I want to know at what biaxial strain in the (110) plane the density of CdSe (zinc blende) comes to 5.81 g/cm³, within 0.01 g/cm³, and I determine this from bond-order calculations run in LAMMPS. Runs are available only at -3, -2, -1 and 0 %.

Starting point: 0 %, with a result of 5.76 g/cm³. The value so far is too low. Since stretching a crystal usually lowers its density, I moved to -1 %, which gave 5.81 g/cm³. This value is acceptable, and I stopped the search.